Here we search for the strain along [100] under uniaxial stress that gives TiSi (Pnma) a mean nearest-neighbour distance of 2.461 Å, to within 0.001 Å. The calculations are done with MACE-MPA-0, using MACE 0.3.16. Only the following settings are open to us for calculations: -3, -2, -1 and 0 %. Any answer must come from one of these.

The search starts at 0 %, where the result is 2.456 Å.

With -2 %, the next run gives 2.461 Å. We chose this setting because the first run, made at one end of the range, gave a value that was too low, which leaves only the settings on one side. Because this is within the tolerance, the search is finished after two runs.